**Search among crystals that contain dysprosium for a target maximum zone-centre phonon frequency without LO shift**

Which of 8 crystals that contain dysprosium has a maximum zone-centre phonon frequency without LO shift of 419.06 cm⁻¹, within 20.00 cm⁻¹? The maximum zone-centre phonon frequency without LO shift is calculated with MACE-MPA-0 in MACE, one candidate at a time.

Each candidate is listed with its known mean atomic mass:

```
candidate      structure  mean atomic mass (u)
DyMg           CsCl type                    93
DyYN2             P4/mmm                    70
SrDyCdSbO6         F-43m                    58
KDyTe2              R-3m                   114
DyGaO3               R3c                    56
DyTlTeSe             R3m                   143
DyTiSi            P4/nmm                    79
DyNiSb      half-Heusler                   114
```

Earlier results for crystals that contain dysprosium show that a higher mean atomic mass mostly goes with a lower maximum zone-centre phonon frequency without LO shift. This guides the choice of candidates.

Starting with DyTlTeSe gives a maximum zone-centre phonon frequency without LO shift of 141.02 cm⁻¹.

The value falls short of the target, so the next candidate has a lower mean atomic mass. KDyTe2, at 114 u, gives 142.32 cm⁻¹.

The result lies below the target, so DyYN2 is tried next, as its mean atomic mass is lower (70 u). It gives 427.97 cm⁻¹.

This is within the tolerance, and the search stops at this crystal after three runs.